For Li2NbSbO6 (R-3), we want the strain along [0001] under uniaxial stress at which its band gap equals 2.85 eV within 0.01 eV. Runs with PBEsol in VASP settle this. Only the settings -0.75, 0, +0.75 and +1.5 % were available for the calculations.

Starting with 0 %, we get 2.82 eV. That is too low, and one run does not tell us which way to go, so a second run follows at −0.75 %. It gives 2.86 eV. That is close enough to the target of 2.85 eV, and the search stops after two runs. Between the runs, an interpolation gives about −0.563 % for exactly 2.85 eV.